**Identifying one of the crystals that contain niobium with a specified density of states near the Fermi level**

The task is to find which of 11 crystals that contain niobium has a density of states near the Fermi level of 0.337 states/eV per atom, within 0.020 states/eV per atom. The density of states near the Fermi level is calculated for one candidate at a time with r2SCAN+rVV10 in the unnamed plane-wave code.

For each candidate, the mean nearest-neighbour distance is available from earlier work and is summarised here.

| candidate | structure | mean nearest-neighbour distance (Å) |
|---|---|---|
| TaNbC2 | P4/mmm | 2.2298 |
| NbSnPbC | R3m | 2.3486 |
| TaNbRu3W | P4mm | 2.6683 |
| NbMoS4 | Cm | 2.4220 |
| NbMoTe4 | P-6m2 | 2.7609 |
| TiNbSi | P-62m | 2.5738 |
| TiTaNb2C4 | P2/m | 2.2062 |
| NbPdSi | P-62m | 2.5064 |
| Hf3NbN4 | Pmmm | 2.2199 |
| Nb2SnS6 | P-3m1 | 2.5056 |
| Nb2GaC | R-3m | 2.3420 |

Earlier results for crystals that contain niobium show that those with a larger mean nearest-neighbour distance mostly have a higher density of states near the Fermi level. This trend guides the choice of candidates here. Starting with TiNbSi, the result was 0.745 states/eV per atom. The result exceeds the target. The next candidate is therefore TiTaNb2C4, whose mean nearest-neighbour distance is smaller at 2.2062 Å. Its result was 0.329 states/eV per atom. The result matches the target of 0.337 states/eV per atom, so this is the crystal that was looked for. The search took two runs.